The question is at which shear strain between [110] and [001] the mean nearest-neighbour distance of CoNi3Si8 (P4/mmm) reaches 2.3221 Å, within 0.0004 Å. Calculations with PET-OMat-S in UPET answer it. The set of accessible settings is limited to 0, +1.12, +2.25 and +3.38 %.

The first run is made at +3.38 %. It gives 2.3165 Å.
The first run used a setting at one end of the range. Its result was too low. Only settings on one side now remain. The next run uses +2.25 %. It gives 2.3192 Å.
A linear estimate from the last two runs gives about +1.0 %. The closest setting available is +1.12 %. The run there gives 2.3220 Å.
The setting +1.12 % gives 2.3220 Å. The target is met after three runs.

All runs from this protocol are collected in the following table. They appear in the order of execution.

<table>
<tr><th>strain (%)</th><th>mean nearest-neighbour distance (Å)</th></tr>
<tr><td>3.38</td><td>2.3165</td></tr>
<tr><td>2.25</td><td>2.3192</td></tr>
<tr><td>1.12</td><td>2.3220</td></tr>
</table>